### Dependence of the volume per atom of Si5Ge3 (Cm) on share of Si replaced by Sn

Target: volume per atom of Si5Ge3 (Cm) equal to 23.1 Å³ (tolerance 0.5 Å³). Varied: share of Si replaced by Sn. Method: PBE, the unnamed code. Calculations are available only at 0, 40, 60, 80 and 100 %.

The first run, at 100 %, gives 33.5 Å³. After the first run, at a boundary setting, the value exceeded the target. The search continues on the one remaining side with 80 %, which yields 31.2 Å³.

Fitting a straight line to the last two results puts the target near 10 %. The run at 0 %, the closest available setting, gives 22.8 Å³. That lies within the tolerance, so no further runs are made.